**Finding the strain along [010] under uniaxial stress that gives HfTiGe2O8 (Pm) a chosen minimum direct gap**

The question is at which strain along [010] under uniaxial stress the minimum direct gap of HfTiGe2O8 (Pm) reaches 3.446 eV, within 0.004 eV. Calculations with PBE in CP2K answer it. Before these calculations, all structures were relaxed with PBEsol. Only the settings 0, +0.8, +1.6 and +2.4 % are available for runs.

Run one is at 0 %. It gives 3.504 eV. The first setting tried was the outermost one available. The value it produced was too high. Only one direction is left open. The next run uses +1.6 % and returns 3.446 eV. This value counts as a match for the target of 3.446 eV. The search ends here.